**Searching over shear strain between [11-20] and [0001] for a target band gap in SiC (P3m1)**

I looked for the shear strain between [11-20] and [0001] at which SiC (P3m1) has a band gap of 2.21 eV, allowing 0.01 eV either way, and used MVS in VASP for every run. The structures used here had already been relaxed with HSE06. Runs can be done at 0, +0.75, +1.5 and +2.25 % and at no other setting.

The first run, at 0 %, gave 2.25 eV. Starting from the extreme setting gave a result above the target, so there was only one direction left to go. I moved to +1.5 %, and the result was 2.16 eV. A straight line through the last two runs reaches the target at about +0.67 %. The nearest setting available is +0.75 %, and it gave 2.21 eV. Since this lies within the tolerance, no further runs were needed. The search took three runs in total.